Among 15 crystals of space group Cm, one with a Young's modulus of 143.65 GPa within 10.00 GPa is sought. The calculations use PET-OMAD-S+D3(BJ) in UPET 0.3.1, one candidate at a time. From earlier calculations, volume per atom is already known for each candidate:

```
candidate	volume per atom (Å³)
AlGaInP3	21.3
Sc2Al3GaN6	9.3
MgZnCd2S4	22.1
Al5In2As6P	23.2
AlGaInSb3	29.6
W4Te3Se5	20.4
In8Se5S3	26.3
AlInBN3	9.9
ScAl4GaN6	11.0
AlGaInN3	12.1
AlGaIn3As5	25.1
ScAl4GaIn2N8	12.0
AlGaInAs3	23.7
GeSnBi4Se8	25.8
Si5PbC6	11.3
```

Guiding the choice is a rule from earlier results for crystals of space group Cm: as volume per atom rises, Young's modulus mostly falls.

The first candidate is AlGaInP3, with a Young's modulus of 96.58 GPa. Since the result is too low, W4Te3Se5 is chosen next for its smaller volume per atom of 20.4 Å³, and it gives 113.63 GPa. Too low. Next is AlGaInN3, whose volume per atom of 12.1 Å³ is smaller, with a result of 210.46 GPa. After three runs, the search has not found the wanted crystal. The results so far, together with the rule that guided the search, place its volume per atom between 12.1 Å³ and 20.4 Å³, yet none of the untried candidates falls in that range. The closest result came from W4Te3Se5, with 113.63 GPa.